Dependence of the lattice parameter c of SiGe (Cm) on pressure

To locate the pressure that brings the lattice parameter c of SiGe (Cm) to 6.4475 Å (tolerance 0.0040 Å), we carried out a series of PBE calculations with GPAW 26.7.0. Calculations are available only at the following settings: 0, 1, 2 and 3 GPa.

The search started at 0 GPa with a result of 6.5198 Å. Because pressure usually shortens the lattice parameters, a value that is too high indicates on which side the target lies. The next run was therefore made at 1 GPa and yielded 6.4930 Å. The straight line through the last two points meets the target at roughly 2.7 GPa. We therefore ran 3 GPa, the nearest available setting, and obtained 6.4453 Å. This lies within the tolerance of the target value, and the search therefore stops here.